## Pressure needed for the target density of Al2NiCuRu2 (P4mm)

The task is to find the pressure giving Al2NiCuRu2 (P4mm) a density of 8.519 g/cm³, to within 0.030 g/cm³. Runs are done with r2SCAN in VASP. Calculations can be run at 0, 5, 10 and 20 GPa and at no other settings.

The first result, at 0 GPa, is 8.322 g/cm³. The value so far is too low. Since pressure raises the density, the next run used 5 GPa, which gave 8.515 g/cm³. This is close enough to the target, and the search ends after two runs.